At which pressure does the Fermi velocity of TaNbN2 (P-6m2) come to 4.604 ×10⁵ m/s, within 0.010 ×10⁵ m/s? This is answered with MS2 in VASP. These calculations start from structures relaxed with PBEsol. The calculations cover only the settings 0, 3, 6 and 12 GPa.

At 12 GPa, the first run gives 4.822 ×10⁵ m/s. Too high a result at the end of the range leaves only one direction open. The first run gave such a result. The next run therefore uses 3 GPa. It yields 4.635 ×10⁵ m/s. The result moved the right way, not far enough. The search goes on to 0 GPa, which gives 4.567 ×10⁵ m/s. The best available setting is 3 GPa, with 4.635 ×10⁵ m/s. It is not within the tolerance of the target, 4.604 ×10⁵ m/s. The target falls between the results of the neighbouring settings 0 GPa and 3 GPa. Interpolating linearly between them gives about 1.6 GPa.